We look for a crystal among 8 crystals of space group P4/mmm that contain palladium with a degree of spin polarisation near the Fermi level of 16.31 %. A deviation of up to 1.00 % is accepted. Each candidate is calculated separately with VASP at the revTPSS level. The crystal structures were relaxed beforehand with PBEsol. Known values of mean atomic mass for the candidates:

| candidate | mean atomic mass (u) |
|---|---|
| AlNi6Pd | 60.7 |
| Mn5Co4Pd | 61.7 |
| Fe2NiPd | 69.2 |
| MnFePd6 | 93.7 |
| TiCu2Pd | 70.3 |
| Fe2CoPd | 69.3 |
| FeCo2Pd | 70.0 |
| FeNi2Pd | 69.9 |

Among crystals of space group P4/mmm that contain palladium, a higher mean atomic mass mostly goes with a lower degree of spin polarisation near the Fermi level. This comes from earlier results. It helps us pick the next candidate.

First up is FeCo2Pd, with a degree of spin polarisation near the Fermi level of 66.31 %. The result is above the target. The next candidate should have a higher mean atomic mass. We take MnFePd6, whose mean atomic mass is 93.7 u, and get 16.25 %. With 16.25 %, MnFePd6 is close enough to 16.31 %. We stop here after two runs.